Finding a target minimum direct gap among crystals of space group Cm

Target: a minimum direct gap of 1.36 eV ± 0.08 eV, among 12 crystals of space group Cm. Each minimum direct gap is calculated individually with LDA in GPAW. Structure relaxation was done earlier, with PBE.

The candidates and their known mean atomic masses are listed here.

```
candidate    mean atomic mass (u)
Ti4SN4O                      29.6
Al6Sb2As3P                   55.1
ZnBe3TeSe2S                  51.3
TaNbS5                       62.0
Zr4SN4O                      46.9
Ge2Sn2Te3Se                 105.6
CdPbSeS                     107.7
Al5GaAsP5                    36.2
YAl3Ga2N6                    32.8
Ge2SnS3                      60.0
Hf4SN4O                      81.8
AlGa2InO6                    37.7
```

Previous results for crystals of space group Cm show mean atomic mass and minimum direct gap moving in opposite directions in most cases, with a higher mean atomic mass usually paired with a smaller minimum direct gap. This guides the selection.

1. We start with Ti4SN4O. Its minimum direct gap comes out as 1.93 eV.
2. The result is above the target. We move to a higher mean atomic mass and try ZnBe3TeSe2S (51.3 u), which gives 1.71 eV.
3. The last two results, on a straight line, reach the target at a mean atomic mass of about 85.8 u. We take Hf4SN4O (81.8 u), the nearest remaining, and get 3.04 eV.
4. This runs against the rule of thumb. The result for Hf4SN4O lies further from the target, so the mean atomic mass does not tell the whole story. Since the value is too high, we choose CdPbSeS, whose mean atomic mass is higher at 107.7 u. The result is 1.40 eV.

This crystal meets the target of 1.36 eV within tolerance, so the search stops.